The search covers 13 crystals of three elements, looking for a formation energy of −0.919 eV/atom within 0.060 eV/atom, and each candidate is calculated individually with PBEsol in GPAW 26.7.0.

The candidates and their mean nearest-neighbour distances, as obtained in earlier calculations, are as follows:

| candidate | structure | mean nearest-neighbour distance (Å) |
|---|---|---|
| NaLiGa8 | C2/m | 2.66 |
| TaNbO5 | I4mm | 1.90 |
| WSnTe8 | P422 | 2.85 |
| PtRhMo2 | P4mm | 2.68 |
| Cu3Te2Se | P-6m2 | 2.46 |
| Ti2CN | Cmmm | 2.12 |
| MnFeNi2 | I-4m2 | 2.48 |
| InCuO2 | P3m1 | 2.06 |
| TiCo6Ge6 | P6/mmm | 2.42 |
| Ti2TaC2 | P6_3/mmc | 2.10 |
| Cd3Te2Se | P3m1 | 2.71 |
| MgSiN2 | P3m1 | 1.79 |
| AlCo2Rh | Immm | 2.48 |

The choice of candidates is guided by earlier results for crystals of three elements, in which a larger mean nearest-neighbour distance has mostly gone together with a higher formation energy.

1. For the first candidate, MnFeNi2, the calculated formation energy is 0.062 eV/atom.
2. That is too high, so the next candidate should have a mean nearest-neighbour distance that is smaller: Ti2TaC2, with 2.10 Å. It gives −0.692 eV/atom.
3. A straight line through the last two results puts the target at a mean nearest-neighbour distance of about 1.99 Å. Of the remaining candidates, InCuO2 comes closest at 2.06 Å, and it gives −0.875 eV/atom.

This crystal fits the requirement, so no further candidates need to be checked.